## Searching among single layers that contain bromine for a wanted electron affinity

Using PBE in VASP, we calculate the electron affinity of 11 single layers that contain bromine one by one until a value of 5.93 eV, within 0.07 eV, turns up. Earlier calculations give the following values of mean nearest-neighbour distance for the candidates:

```
candidate  mean nearest-neighbour distance (Å)
CuAuBr2O4                                1.774
MnCu2Br6                                 2.373
CuTe2Br                                  2.517
GdLuBr6                                  2.770
CdBr2                                    2.824
CrGaBr6                                  2.524
SnPbBr4                                  3.041
VBiBr6                                   2.602
Cd2Br3Cl                                 2.763
NiBr2                                    2.551
CdHgBr4                                  2.834
```

Earlier results for single layers that contain bromine show that those with a larger mean nearest-neighbour distance mostly have a smaller electron affinity. We use this to guide the choice. The calculation for NiBr2, our first candidate, gives an electron affinity of 5.22 eV. Because the result is too low, MnCu2Br6 is calculated next. Its mean nearest-neighbour distance of 2.373 Å is smaller, and it yields 5.91 eV. With 5.91 eV, MnCu2Br6 is close enough to 5.93 eV, and the search ends after two runs.